Among 15 vanadium-doped crystals that contain molybdenum, we look for one whose substitution energy comes to 1.583 eV, allowing 0.070 eV. The substitution energy is obtained with PET-OMat-S in UPET, candidate by candidate.

The table that follows lists the distance to the site's neighbours of each candidate, taken from earlier calculations.

| candidate | crystal structure | defect | mean distance to neighbours (Å) |
|---|---|---|---|
| ZrHfMo4 | F-43m | V-doped, cell of 24 atoms | 3.1476 |
| MoN | P6_3mc | V-doped, cell of 32 atoms | 2.1419 |
| Ti2WMoSi4 | Pmm2 | V-doped, cell of 32 atoms | 2.7430 |
| TiAl6Mo | C2/m | V-doped, cell of 48 atoms | 2.7817 |
| MoP2 | P6_3/mmc | V-doped, cell of 24 atoms | 2.3711 |
| CrMo3N4 | P-3m1 | V-doped, cell of 32 atoms | 2.1012 |
| TiMoCN | P3m1 | V-doped, cell of 36 atoms | 2.1583 |
| WMoN2 | P-3m1 | V-doped, cell of 36 atoms | 2.1498 |
| CoMoSi | half-Heusler | V-doped, cell of 24 atoms | 2.3683 |
| CrW2MoN4 | P-3m1 | V-doped, cell of 32 atoms | 2.1262 |
| MoB2 | R-3m | V-doped, cell of 24 atoms | 2.3127 |
| Cr2MoSi6 | C222 | V-doped, cell of 36 atoms | 2.5350 |
| NbRu2Mo | P4/mmm | V-doped, cell of 32 atoms | 2.7567 |
| W2MoSi6 | C222 | V-doped, cell of 36 atoms | 2.5921 |
| TiMoN2 | C2/m | V-doped, cell of 32 atoms | 2.1120 |

In the search that follows, one guide is the trend seen earlier for vanadium-doped crystals that contain molybdenum: where the distance to the site's neighbours is larger, the substitution energy is mostly higher as well. We begin with V-doped CoMoSi, which gives -1.210 eV. This is too low, so a crystal with a larger distance to the site's neighbours comes next: V-doped ZrHfMo4, with 3.1476 Å. It gives 1.568 eV. Here the target of 1.583 eV is met, and the crystal in question has been found after two runs.